## Searching films that contain barium for a wanted ionisation energy

Our candidates are 10 films that contain barium. The goal is an ionisation energy of 2.810 eV, within 0.100 eV. Each calculation uses PBE in the unnamed plane-wave code and covers one crystal.

We already know the band gap of each candidate from earlier calculations:

| candidate | crystal structure | film | band gap (eV) |
|---|---|---|---|
| BaF2(001) | Pnma | 12.0 Å | 5.88 |
| BaS(110) | rock salt | 11.4 Å | 1.72 |
| BaCdPF(100) | P4/nmm | 10.9 Å | 1.03 |
| BaSr2CaO4(11-20) | – | 8 Å, Ca at the surface | 1.92 |
| Ba2ZnMoO6(110) | Fm-3m | 11.6 Å | 1.97 |
| BaZrO3(100) | I4/mcm | 6.0 Å | 3.47 |
| BaCaGa4P4(11-20) | P-3m1 | 3.9 Å | 0.72 |
| BaSr2MgO4(11-20) | – | 8 Å, Mg at the surface | 1.65 |
| Ba3P4(010) | Fdd2 | 4.6 Å | 1.00 |
| BaLi2GeS4(100) | I-42m | 10.0 Å | 2.27 |

To choose, we use what earlier results show for films that contain barium. Those with a larger band gap mostly have a higher ionisation energy as well.

We begin with BaSr2CaO4(11-20) and get 3.398 eV. That is too high. So next we pick a crystal with a smaller band gap: Ba3P4(010), at 1.00 eV. It gives 2.756 eV. It meets the target within the tolerance. We have found our crystal.